### AlGaIn2O6 (P-6m2): reaching a target minimum direct gap by varying the biaxial strain in the (0001) plane

Search for AlGaIn2O6 (P-6m2): at what biaxial strain in the (0001) plane is the minimum direct gap equal to 1.953 eV, within 0.006 eV? Each run is a PBE calculation in VASP 6.6.1. Runs are available only at -0.5, 0, +0.5 and +1 %.

The first run is at 0 %. It gives 1.917 eV.

The value is below the target. With one run the direction is not known, so the second run is at +0.5 %. Result: 1.879 eV.

A linear estimate from the last two runs puts the target at about -0.47 %. The next run is at -0.5 %, the nearest setting. Result: 1.955 eV.

That is close enough to 1.953 eV. Search done after three runs.